### Selection of a crystal by elastic constant C13 from crystals that contain lanthanum

Among 8 crystals that contain lanthanum, a crystal with an elastic constant C13 of 49.4 GPa, within 2.0 GPa, was sought. Candidates were calculated one after another with PBE in Quantum ESPRESSO. The mean nearest-neighbour distance of each candidate was known from earlier calculations and is listed in the table below.

| candidate | structure | mean nearest-neighbour distance (Å) |
|---|---|---|
| LaZnPO | P4/nmm | 2.44 |
| NaLaBiI | P4/mmm | 3.29 |
| NaLaO2 | I4_1/amd | 2.44 |
| LaOF | R-3m | 2.47 |
| NaLaSbI | P4/mmm | 3.24 |
| La2Se2S | P-6m2 | 2.93 |
| La2PN | P4/mmm | 2.86 |
| NaLaPI | P4/mmm | 3.02 |

Among crystals that contain lanthanum, a larger mean nearest-neighbour distance had mostly gone with a lower elastic constant C13 in earlier results, and the candidates were chosen accordingly. Calculation began with NaLaBiI, whose elastic constant C13 came out at 10.4 GPa. This was too low, so a crystal with a smaller mean nearest-neighbour distance came next: La2PN, with 2.86 Å. It gave 41.9 GPa. Since the value was below the target, the search moved to a smaller mean nearest-neighbour distance with LaOF, at 2.47 Å, which gave 73.9 GPa. After three runs, the search was closed with no crystal found. The guiding rule and the earlier results placed the mean nearest-neighbour distance of the wanted crystal between 2.47 Å and 2.86 Å. No candidate left to try lay in this interval. The nearest value obtained was 41.9 GPa, for La2PN.